The question was which of 8 crystals that contain oxygen had a mean nearest-neighbour distance of 2.1949 Å, within 0.0100 Å. The mean nearest-neighbour distance was calculated with PBE+U in VASP 6.6.1, one candidate at a time.

Already known for all candidates was the mean atomic mass, as shown in the following table.

| candidate | mean atomic mass (u) |
|---|---|
| NaLuO2 (R-3m) | 57 |
| BaSrTiSnO6 (F-43m) | 49 |
| Ba2CaMoO6 (Fm-3m) | 51 |
| SnSiO4 (Pmn2_1) | 35 |
| BaHf2SnO6 (P4/mmm) | 71 |
| Mg2SiGeO6 (R3) | 25 |
| SrHf2SnO6 (P4/mmm) | 66 |
| TiSnPb2O6 (Fm-3m) | 68 |

The selection was guided by earlier results for crystals that contain oxygen, in which the mean nearest-neighbour distance was mostly larger where the mean atomic mass was higher.

The first candidate was BaHf2SnO6, whose mean nearest-neighbour distance came out at 2.2486 Å.

As the value was above the target, SrHf2SnO6 was calculated next, having a lower mean atomic mass, 66 u. It gave 2.2375 Å.

A linear estimate from the last two results placed the target near a mean atomic mass of 47 u. The closest remaining candidate was BaSrTiSnO6, with 49 u, which gave 2.1889 Å.

It was thus the crystal that had been looked for, with a result matching the target of 2.1949 Å.